Among 14 crystals that contain vanadium, the goal is a bulk modulus of 81 GPa, within 10 GPa. Candidates are calculated individually with PBE using the unnamed plane-wave code. From earlier calculations, the volume per atom of each candidate is already known:

| candidate | structure | volume per atom (Å³) |
|---|---|---|
| Li2TaVO6 | R-3 | 10.1 |
| VCoSi2 | Pmmm | 11.8 |
| NbVS4 | Pmma | 27.9 |
| TaV2B6 | R-3m | 8.4 |
| NbVSe4 | Pmma | 37.3 |
| Sr4VAlO8 | C2/m | 13.2 |
| Hf2V2WMo | C2/m | 17.2 |
| VN | WC type | 8.6 |
| VC | rock salt | 9.0 |
| VSi2 | P6_222 | 12.8 |
| Ba3V2O7 | I4/mmm | 14.0 |
| VO2 | I4/mmm | 23.7 |
| V2Mn2O7 | C2/m | 12.6 |
| VAu3Se3S | R3m | 27.3 |

To choose the next candidate, it helps that for crystals that contain vanadium a larger volume per atom has mostly gone with a lower bulk modulus in earlier results.

Starting with NbVS4, the calculated bulk modulus is 32 GPa.

Too low, so the next choice is VO2, whose volume per atom is smaller at 23.7 Å³. The result is 80 GPa.

That is within tolerance, so this crystal is the answer to the search.